### Matching a target net spin moment per atom among crystals of space group P4/nmm

The target was a net spin moment per atom of 1.82 μB, within 0.05 μB, among 13 crystals of space group P4/nmm. Each candidate was calculated separately with PBEsol in FLEUR.

Values of the density of states near the Fermi level, taken from earlier calculations, were available for all candidates and are listed below.

```
candidate  DOS within 0.2 eV of the Fermi level (states/eV per atom)
LaCoSi                                                         0.520
LaCrSi                                                         0.896
LaFeAsO                                                        0.480
LaMnPO                                                         0.583
TiCo                                                           1.163
Co2Ni                                                          1.084
CaMnBi2                                                        0.339
CoNi                                                           1.254
LaMnSi                                                         0.812
YMnSi                                                          0.799
PrAl2Au2                                                       2.997
MnZnGe                                                         0.576
SmBiTe                                                         3.309
```

The choice of candidates followed earlier results for crystals of space group P4/nmm, in which a higher density of states near the Fermi level mostly came with a larger net spin moment per atom. First, TiCo was calculated, giving 0.49 μB. This was too low, so a crystal with a higher density of states near the Fermi level came next: SmBiTe, with 3.309 states/eV per atom. It gave 1.81 μB. This crystal was the one sought, and no further candidates were examined.